## The elastic constant C33 across crystals of space group I4/mmm: a search for a set value

Among 10 crystals of space group I4/mmm, one with an elastic constant C33 of 149 GPa to within 10 GPa is sought. Candidates are calculated one after another, using PET-OMat-S in UPET 0.3.1. Values of volume per atom for the candidates, as obtained in earlier calculations, are collected below.

\begin{tabular}{lr}
\hline
candidate & volume per atom (Å³) \\
\hline
Fe2Ni3 & 11.4 \\
ThFe2 & 19.3 \\
GdHf2Ge2 & 21.8 \\
Y2InN3 & 14.3 \\
Zr3CN2 & 12.4 \\
CoPd2Si6 & 15.0 \\
LaMnPb2 & 27.7 \\
ScAl8Co4 & 13.9 \\
ZrHf4C5 & 12.6 \\
MnNi2Cu2 & 11.6 \\
\hline
\end{tabular}

Earlier results for crystals of space group I4/mmm show that those with a larger volume per atom mostly have a lower elastic constant C33. This guides the choice of candidates.

ScAl8Co4 is calculated first. Its elastic constant C33 is 257 GPa. With the value too high, the next choice is ThFe2, whose volume per atom of 19.3 Å³ is larger. The calculation gives 148 GPa. With this result the target of 149 GPa is met within the tolerance, and the search among the crystals ends here.